We sought, among 12 crystals of space group I4/mmm, one with a formation energy of −0.5139 eV/atom, within 0.0900 eV/atom. The formation energy was calculated for one candidate at a time, using PBEsol in the unnamed code. For each candidate, the table below lists the mean nearest-neighbour distance from earlier calculations.

```
candidate,mean nearest-neighbour distance (Å)
FeCoPt6,2.714
CoPd8,2.679
ZrHf3N4,2.246
Sr2ZnCu2S2O2,2.292
ThCr2Si2,2.561
Sr5CaNb2O8,2.404
Zr2N2O,2.033
Ba2CuTeO6,2.131
NiCu2Ag,2.579
Nb8Cr,2.748
NbGe3,2.724
BaMn2Al2,2.741
```

For crystals of space group I4/mmm, earlier results indicate that the formation energy is mostly higher where the mean nearest-neighbour distance is larger. This served as a guide in the search.

For NiCu2Ag, the first candidate, the calculated formation energy is 0.1266 eV/atom. Next, Sr5CaNb2O8 was chosen for its smaller mean nearest-neighbour distance of 2.404 Å, since the previous value was too high. It yields −2.2676 eV/atom. Assuming a linear relation between the last two points, the target corresponds to a mean nearest-neighbour distance of roughly 2.532 Å. Among the candidates left, ThCr2Si2 is closest at 2.561 Å, and it yields −0.4630 eV/atom. Since its value matches the target of −0.5139 eV/atom within the tolerance, this crystal is the one that was looked for.